## Finding the pressure that gives MgZr2Hf (Pmm2) a target change in volume per atom

For MgZr2Hf (Pmm2), we search for the pressure that gives a change in volume per atom of -5.2 % within 0.3 %, using PET-MAD-S 1.6 in UPET 0.3.1. For this question, the data set offers runs at 2, 4, 6 and 8 GPa and nowhere else.

We start at 2 GPa and obtain -2.7 %.

A value that is too high at the outermost setting leaves only one direction open. The search therefore tries 6 GPa next and obtains -7.2 %.

The last two runs, joined by a straight line, point to about 4.2 GPa. The closest available setting, 4 GPa, gives -5.1 %.

The target, -5.2 %, is reached within the tolerance, and the search stops.